We want to find, among 10 crystals of space group Fm-3m that contain chlorine, one whose refractive index is 1.87 to within 0.02. Each candidate is calculated in turn with PBEsol in VASP.

The following table gives the band gap of the candidates, as found in earlier calculations.

| candidate | band gap (eV) |
|---|---|
| K2PtCl6 | 1.70 |
| Cs2AgSbCl6 | 1.12 |
| Cs2NaSbCl6 | 2.97 |
| Cs2LiLaCl6 | 4.83 |
| Cs2LiInCl6 | 2.87 |
| Cs2TiCl6 | 2.23 |
| Rb2LaAgCl6 | 3.28 |
| Cs2PtCl6 | 1.96 |
| Cs2AgPCl6 | 0.69 |
| Cs2NaLuCl6 | 5.36 |

Since earlier results for crystals of space group Fm-3m that contain chlorine show that a larger band gap mostly goes with a lower refractive index, this trend serves as a guide in the search.

For Cs2LiInCl6, the first candidate, the result is 1.79.

The result is too low. Following the rule of thumb, we pick Cs2PtCl6, which has a smaller band gap of 1.96 eV, and obtain 1.80.

Since the result is too low, we move to K2PtCl6, whose band gap of 1.70 eV is smaller. Its result is 1.86.

This crystal is the one we were looking for, found after three runs.